Let's find which biaxial strain in the (001) plane brings the density of states near the Fermi level of AlFe2B2 (Cmmm) to 0.544 states/eV per atom, within 0.005 states/eV per atom. The calculations use PBEsol in SIESTA. The set of possible runs is limited to 0, +0.8, +1.6 and +2.4 %.

At 0 %, the first calculation comes out at 0.450 states/eV per atom. So the opening run was at the edge of the range, and it gave too low a value. There is no room to go further out, which means every remaining candidate is on one side. We take +0.8 % next and get 0.474 states/eV per atom. That step went the right way, but not far enough, so we go further, to +1.6 %. It gives 0.501 states/eV per atom. A straight line through the last two results hits the target at roughly +2.87 %. The nearest setting to that is +2.4 %, which gives 0.541 states/eV per atom. This result is within the tolerance, which ends the search.